The aim here is to find which of 10 crystals that contain vanadium has a longitudinal speed of sound of 5.9 km/s within 0.1 km/s, calculating the longitudinal speed of sound with CHGNet 0.3.0 in the chgnet package for one candidate at a time. Known from earlier work, the volume per atom of each candidate appears in the table below.

| candidate | structure | volume per atom (Å³) |
|---|---|---|
| TiVO4 | Pmmm | 10.52 |
| TaNbVMoO8 | Cmm2 | 12.09 |
| Cs3ScV2O8 | P-3m1 | 18.83 |
| VSn3O8 | Immm | 12.01 |
| HfTi2VO8 | Pmmm | 11.10 |
| Sr2ScVO6 | I4/m | 12.61 |
| HfV | CsCl type | 17.85 |
| TaVO4 | I-4m2 | 12.71 |
| Ca2VGeO6 | P4/mmm | 11.16 |
| Ti2NbVO8 | C2/m | 11.15 |

Among crystals that contain vanadium, a larger volume per atom has mostly gone along with a lower longitudinal speed of sound in earlier results, which served as a guide in this search.

TaVO4 is taken first, and its longitudinal speed of sound comes to 5.4 km/s. Since the result lies below the target, the next candidate has a smaller volume per atom. It is VSn3O8, at 12.01 Å³, and it gives 5.9 km/s. This is the crystal that was sought, and the search ends here.